Finding a target defect formation energy among point defects in crystals that contain strontium

Which of 13 point defects in crystals that contain strontium has a defect formation energy of -2.4 eV, within 0.3 eV? I calculated the defect formation energy with MACE-MPA-0+D3(BJ) in MACE, one candidate at a time. Values of the maximum shift of a host atom from earlier calculations are available for all candidates. They are listed here.

| candidate | crystal structure | defect | max. shift of a host atom (Å) |
|---|---|---|---|
| Sr2HfO4 | P4_2/ncm | O vacancy (site 3 of 3), cell of 27 atoms | 0.1 |
| Sr2ZrTiO6 | I4/m | Sr vacancy, cell of 39 atoms | 0.2 |
| Sr3GeO5 | P-43m | O interstitial, cell of 37 atoms | 0.2 |
| SrCaSi | Pnma | Sr vacancy, cell of 23 atoms | 0.3 |
| Sr2PdO3 | Immm | O vacancy (next to 2 Pd), cell of 29 atoms | 0.2 |
| BaSr2Ti3O9 | P-3m1 | Ti vacancy (site 1 of 2), cell of 29 atoms | 0.1 |
| BaSrZrTiO6 | F-43m | O interstitial, cell of 31 atoms | 0.5 |
| BaSrHfTiO6 | F-43m | Ba vacancy, cell of 39 atoms | 0.1 |
| SrTiO3 | cubic perovskite | O vacancy, cell of 34 atoms | 0.2 |
| SrSb2O6 | P-31m | Sr interstitial, cell of 28 atoms | 0.4 |
| Sr4SiIBr3 | P-43m | Br-on-Si antisite, cell of 36 atoms | 0.6 |
| Sr2HfSnO6 | I4/m | O vacancy (6-fold site), cell of 29 atoms | 0.3 |
| BaSrTi2O6 | Cm | O interstitial, cell of 31 atoms | 0.8 |

For point defects in crystals that contain strontium, earlier results indicate that a larger maximum shift of a host atom mostly goes with a smaller value of defect formation energy, and I chose the candidates with this in mind.

My first calculation was for the Ba vacancy in BaSrHfTiO6. The result is 8.1 eV. Too high, so I looked for a larger maximum shift of a host atom and took the Br-on-Si antisite in Sr4SiIBr3 (0.6 Å). The result is -2.4 eV. This crystal is the one I was looking for.